To find which of 11 crystals of three elements has a density within 0.20 g/cm³ of 10.13 g/cm³, I calculated the candidates in turn with MACE-MPA-0, using MACE 0.3.16. For guidance I used the known mean atomic mass of each candidate, given in this table.

| candidate | structure | mean atomic mass (u) |
|---|---|---|
| ZnNiSe2 | R-3m | 71 |
| SrAl2Ge2 | P-3m1 | 57 |
| VCrO4 | Cmmm | 28 |
| In2CS | R3m | 68 |
| MgSnO2 | P2_1/m | 44 |
| SrPbO3 | P3m1 | 69 |
| SrHfO3 | Imma | 63 |
| Hf2SnO6 | P-3m1 | 64 |
| Hf3Ge3N8 | R-3m | 62 |
| Sn2SeS | Pmmn | 87 |
| Re2SbS2 | P2_1/m | 112 |

Earlier results for crystals of three elements show that those with a higher mean atomic mass mostly have a higher density, so I used that to guide my choice.

First up was Sn2SeS, at 5.46 g/cm³.

Too low. Next I took Re2SbS2, whose mean atomic mass is higher (112 u), and got 10.02 g/cm³.

So this is the crystal I was looking for, and I stopped after two runs.